For GaInAs2 (P3m1), we look for the biaxial strain in the (10-10) plane giving a volume per atom of 25.992 Å³, accepting results within 0.030 Å³. The calculations use GFN1-xTB in tblite. No intermediate settings are available, as runs are limited to 0, +0.8, +1.6 and +2.4 %.

At 0 %, the initial run yields 25.321 Å³. At this point the result is too low. It is known that stretching a crystal usually gives it more volume, so the search moves to +0.8 %, obtaining 25.544 Å³. A linear estimate from the last two results puts the target at roughly +2.41 %, so the next run is at +2.4 %. It gives 26.010 Å³. With this value inside the tolerance, the workflow finishes.

All runs from this workflow are summarised in the following table, in order of execution.

| strain (%) | volume per atom (Å³) |
|---|---|
| 0 | 25.321 |
| 0.8 | 25.544 |
| 2.4 | 26.010 |